### Finding the pressure that gives Si2GeSnO8 (P3) a chosen lattice parameter c

The question for Si2GeSnO8 (P3) is at which pressure its lattice parameter c reaches 9.1655 Å, within 0.0030 Å. We answer it with r2SCAN calculations in VASP 6.6.1. The calculations can only be run at the following settings: 0, 2, 4, 6 and 8 GPa.

Our first run is at 0 GPa. It gives 9.1953 Å. Our current result is too high. We know from physics that pressure usually shortens the lattice parameters. This points to 2 GPa as the next setting, and the calculation gives 9.1801 Å. Drawing a straight line through the last two results, we expect the target near 3.9 GPa. We run the closest available setting, 4 GPa, and obtain 9.1642 Å. Since this lies within the tolerance, no further runs are needed. In total the search took three runs.